Out of 13 crystals that contain palladium, we want the one with a Young's modulus of 143.5 GPa within 2.0 GPa. The Young's modulus comes from EAM calculations in LAMMPS, done candidate by candidate. From earlier calculations we already know the mean nearest-neighbour distance of every candidate. Here they are:

```
candidate     structure  mean nearest-neighbour distance (Å)
CoNi2Pd            P2/m                                2.575
CoNiPd2            Cmmm                                2.637
Fe2Co3Ni2Pd        Pmm2                                2.510
AgPd             P4/mmm                                2.795
AgAu3Pd4           C2/m                                2.792
Co2Ni2Pd           R-3m                                2.506
AlPd3        Cu3Au type                                2.778
AgAu2Pd3           Amm2                                2.795
Ni2PdPt            Pmmm                                2.594
Fe2NiPd            P3m1                                2.549
FeCo4Pd              Cm                                2.496
Co2Ni2Pd3Pt        Amm2                                2.607
NiPd               Pmmn                                2.570
```

Earlier results for crystals that contain palladium show that those with a larger mean nearest-neighbour distance mostly have a lower Young's modulus. We use this to guide the choice among the candidates.

For Fe2NiPd, the first candidate, the Young's modulus is 112.0 GPa. Since we fell short, we look for a smaller mean nearest-neighbour distance. FeCo4Pd, at 2.496 Å, gives 143.4 GPa. That meets the target of 143.5 GPa within the tolerance, and the search stops here.